The question is this. At which biaxial strain in the (100) plane does the density of Si3Ge3N8 (Cc) reach 4.29 g/cm³, within 0.01 g/cm³? Calculations with PBEsol in VASP will answer it. Calculations are available only at the following settings: -1.5, -1, -0.5 and 0 %.

At -0.5 %, the starting point, the value is 4.32 g/cm³.

The current value is too high. We recall that stretching a crystal usually lowers its density. This points to 0 % as the next setting, and the calculation gives 4.29 g/cm³.

The result is close enough to 4.29 g/cm³. The search is complete after two runs.